# Tuning the band gap of CdTe (zinc blende) by biaxial strain in the (001) plane

The aim is the biaxial strain in the (001) plane at which CdTe (zinc blende) has a band gap of 1.73 eV, within 0.01 eV. Runs with mBJ in VASP are used to find it. Geometries were taken from a prior relaxation with PBEsol. Runs are available only at 0, +0.5, +1 and +1.5 %.

The search starts at 0 %, which gives 1.80 eV.

The starting setting lay at the limit of the range, and its value exceeded the target. All remaining candidates lay on one side of it. +1 % was tried next and gave 1.73 eV. This meets the target of 1.73 eV within the tolerance, and the search stops after two runs.